**Which biaxial strain in the (001) plane brings the maximum atomic spin moment of ZrTi3CrN5 (I4mm) to a set value**

For ZrTi3CrN5 (I4mm), the maximum atomic spin moment is to be brought to 2.24 μB, within 0.01 μB, by choosing the biaxial strain in the (001) plane. Calculations with HSE06 in the unnamed code at different settings settle the question. The geometries were taken from an earlier relaxation with PBEsol, a method different from the one used here. Here the available settings are -2.4, -1.6, -0.8 and 0 %, and results exist for no others.

We begin at 0 % and obtain 2.41 μB. We started at one end of the available settings, and the value there is too high. Only the settings on the opposite side can help, so the next run uses −0.8 % and yields 2.36 μB. On a straight line through the last two points, the target lies at about −2.72 %. The closest setting we can use is −2.4 %, and there the result is 2.14 μB. A straight line through the last two runs reaches the target at about −1.67 %. The nearest available setting is −1.6 %, which gives 2.24 μB. This meets the target of 2.24 μB within the tolerance, which ends the search.